At which biaxial strain in the plane normal to [001] does BeO (wurtzite) reach a volume per atom of 7.07 Å³, within 0.03 Å³? We answer that by running PBE calculations in the unnamed plane-wave code. We can only run it at -4.28, -4.22, -0.22, 0, +0.56 and +4.72 %, so those are the settings to pick from.

The first run, at -4.22 %, gives 6.53 Å³. The value so far is too low, and we know that stretching a crystal usually gives it more volume. That points us to -0.22 %, which gives 6.99 Å³. A linear estimate based on the last two runs says about +0.476 %. The nearest setting we have is +0.56 %, giving 7.08 Å³. This result meets the target within the tolerance, and with three runs made, we're finished.